**Setting the in-plane stress of BiSbTe2Se (Cm) by biaxial strain in the (001) plane**

This section determines the biaxial strain in the (001) plane at which BiSbTe2Se (Cm) has an in-plane stress of -0.89 GPa, within 0.20 GPa, using PBE+D3(BJ) in VASP 6.6.1. Runs are restricted to -3, -1.5, +1.5 and +3 %, and no intermediate settings can be computed.

A first run at +3 % results in 1.43 GPa. Because more stretching needs more tensile stress, a value that is too high calls for a move toward -1.5 %. The run there gives -0.94 GPa. Since the result falls within the tolerance of the target, the search ends.